## Choosing the share of Ti replaced by Ga that gives Ti (hcp) its target lattice parameter a

Which share of Ti replaced by Ga gives Ti (hcp) a lattice parameter a of 2.926 Å, within 0.001 Å? Runs with PET-OMat-S in UPET settle this. Restrict the search to 0, 2.08, 3.12 and 5.56 %, since these are the only settings at which runs can be carried out.

Starting at 5.56 %, the calculation gives 2.917 Å. Since the first run was already at an end of the range and came out too low, all remaining settings lie on one side. 3.12 % is next and gives 2.922 Å.

A straight line through the last two runs reaches the target at about 1.2 %. The nearest available setting is 2.08 %, which gives 2.926 Å. The result agrees with the target of 2.926 Å within the tolerance, so no further runs are needed.